For W2Mo2TeSe7 (Pm), the biaxial strain in the (100) plane was sought at which the volume per atom equalled 21.24 Å³ to within 0.04 Å³. All runs used rev-vdW-DF2 in VASP 6.6.1. The available runs covered -1.5, -0.75, 0, +0.75 and +1.5 %, and nothing in between or beyond.

The first run, at -0.75 %, gave 21.04 Å³. It was known that stretching a crystal usually gives it more volume. As the current value was too low, the search moved to +0.75 %, which gave 21.45 Å³. A linear estimate from the last two results put the target at about -0.02 %. The run was made at 0 %, the closest setting, and gave 21.24 Å³. The result met the target of 21.24 Å³ within the tolerance, so no further runs were made.